Locating a target minimum direct gap for SiGeO4 (Ima2) by scanning the pressure

At which pressure does SiGeO4 (Ima2) attain a minimum direct gap of 6.045 eV, within 0.010 eV? HSE06@PBE calculations in GPAW address this. Crystal structures were relaxed beforehand with PBE. We considered exclusively the values 0, 1.5, 3 and 6 GPa.

We start at 0 GPa and obtain 5.835 eV. Here the first setting, taken from one end of the range, gave too low a result. Consequently, the search moves to 1.5 GPa, which gives 5.887 eV. The linear estimate from the last two runs is about 6.1 GPa. At 6 GPa, nearest to it, the result is 6.045 eV. Agreement with the target of 6.045 eV is within the tolerance, which concludes the search after three runs.